Candidate by candidate, PBE calculations in Quantum ESPRESSO test 14 crystals that contain niobium for a density within 0.3 g/cm³ of 15.8 g/cm³. The mean atomic mass of every candidate is already known, as the table below lists.

\begin{tabular}{lr}
\hline
candidate & mean atomic mass (u) \\
\hline
Ta2NbN3 (Pmc2\_1) & 83 \\
Ti3NbAl2C2 (P3m1) & 39 \\
TiNbCo6 (P-6m2) & 62 \\
ScNbGe2O6 (Amm2) & 38 \\
NbPd2MoSi2 (Pmn2\_1) & 76 \\
TaNbSiC (R3m) & 78 \\
TaNbAsP (Imm2) & 95 \\
NbVZnCdO7 (P1) & 39 \\
TaNbW2 (C2/m) & 160 \\
NbV5Sn2 (P-4m2) & 73 \\
NaLiTaNbO6 (C2) & 40 \\
KScNb2O6 (P4/mmm) & 37 \\
K2NaNb3S9 (P3m1) & 45 \\
ZrNb2CN2 (Immm) & 53 \\
\hline
\end{tabular}

For crystals that contain niobium, earlier results link the two properties: where the mean atomic mass is higher, the density is mostly higher too. That pattern steers the search.

1. First up is KScNb2O6, yielding 4.7 g/cm³.
2. To raise the value, we try TaNbW2, with a mean atomic mass of 160 u, which is higher. It returns 15.7 g/cm³.

That matches the target of 15.8 g/cm³, and the search ends after two runs.